## Tuning the density of TiSe2 (CdI2 type) by pressure

The aim is to find the pressure at which the density of TiSe2 (CdI2 type) reaches 6.37 g/cm³, within 0.10 g/cm³. Calculations with PBE+D3(BJ) in the unnamed plane-wave code answer this. Only the settings -2, -1, 0, 1.8, 4.2, 9, 18, 30, 45 and 60 GPa were available for the runs.

At 0 GPa, the calculation yields 5.55 g/cm³.

The value obtained so far is too low. Since pressure raises the density, the search moves to 18 GPa. This run gives 6.89 g/cm³.

A straight line through the last two runs reaches the target at about 11.0 GPa. The nearest available setting is 9 GPa. It gives 6.35 g/cm³.

This value meets the target of 6.37 g/cm³ within the tolerance. The search is complete.